### Tuning the strain normal to the plane of Li3In2 (R-3m) by biaxial strain in the (0001) plane

For Li3In2 (R-3m), the biaxial strain in the (0001) plane is sought at which the strain normal to the plane equals 0.115 % within 0.020 %. All runs use PET-OMat-S in UPET. The data cover the settings -1, -0.5, +0.5 and +1 % and no others.

Starting at +0.5 % yields -0.106 %. The value so far is too low. Since a crystal that is stretched in a plane usually gets thinner across it, the next setting is -1 %, on the side this points to. It gives 0.223 %.

A straight line through the last two runs reaches the target at about -0.51 %. The nearest available setting is -0.5 %, which gives 0.108 %. The search is complete after three runs, since the result lies within the tolerance.